Which of 12 crystals of space group R3m attains a density of 5.050 g/cm³, within a tolerance of 0.200 g/cm³? Candidates are calculated in turn, at the PET-MAD-S 1.6 level in UPET 0.3.1. For each candidate, the mean atomic mass is available beforehand, as shown below.

```
candidate    mean atomic mass (u)
ZrTiCS                         46
Ga2AsP                         61
Ga7As6P                        69
Mg2AsCl                        40
Tl3SbTe3                      160
Hf2TaNbV8                      87
MgGeN2                         31
Cd2TeS                         96
HfMoSiN                        79
Si6GeSn3                       60
Al2GaIn2Sb5                    96
Cd4Hg3Te6Se                   135
```

Earlier results for crystals of space group R3m show that those with a higher mean atomic mass mostly have a higher density, and this guides the choice of candidate.

1. Starting with Mg2AsCl, one obtains a density of 2.501 g/cm³.
2. As the result falls short of the target, the next candidate should have a higher mean atomic mass. Hf2TaNbV8, with 87 u, yields 9.151 g/cm³.
3. On a linear estimate from the last two results, the target corresponds to a mean atomic mass of roughly 58 u. The closest remaining candidate is Si6GeSn3, at 60 u, which yields 4.042 g/cm³.
4. The next candidate, HfMoSiN, has a higher mean atomic mass, namely 79 u, since the last result was too low. Its value is 9.576 g/cm³.
5. A linear estimate places the target at a mean atomic mass of about 63 u, and the remaining candidate nearest to it is Ga2AsP, whose mean atomic mass is 61 u. Its result is 4.740 g/cm³.
6. The two most recent results, taken as lying on a straight line, indicate a mean atomic mass of approximately 62 u. Ga7As6P, with 69 u, is closest to this and yields 5.122 g/cm³.

The target of 5.050 g/cm³ is matched to within the tolerance, and the search among the crystals stops here.